For TlI (single layer), which biaxial strain in its plane brings the ionisation energy to 5.309 eV, within 0.010 eV? We calculate it with PBE, using GPAW 26.7.0. Before these calculations, the structures had been relaxed with r2SCAN. Any run has to use one of 0, +1.5, +3 and +4.5 %. Settings in between are not available.

Run one, at 0 %: 5.109 eV. The first run used a setting at the end of the range. Its result was too low. Only settings on one side remain. The next run uses +3 %. It gives 5.314 eV. This is close enough to 5.309 eV, within the tolerance. The search ends after two runs. An interpolation between the runs puts the exact target, 5.309 eV, near +2.93 %.